The band gap of NaLuS2 (R-3m) as a function of shear strain between [1-100] and [11-20], and where it hits the target

We look for the shear strain between [1-100] and [11-20] that brings the band gap of NaLuS2 (R-3m) to 2.57 eV, within 0.01 eV, calculating each setting with r2SCAN in the unnamed code. The settings available for the runs are 0, +1.2, +2.4 and +3.6 %, and no others.

The first run, at +2.4 %, gives 2.61 eV. Since the value is too high and one run cannot tell the direction, we also run at 0 %. The result is 2.68 eV. A straight line through the last two runs reaches the target at about +3.8 %. The nearest available setting is +3.6 %, which gives 2.57 eV. That is within the tolerance, and the search ends after three runs.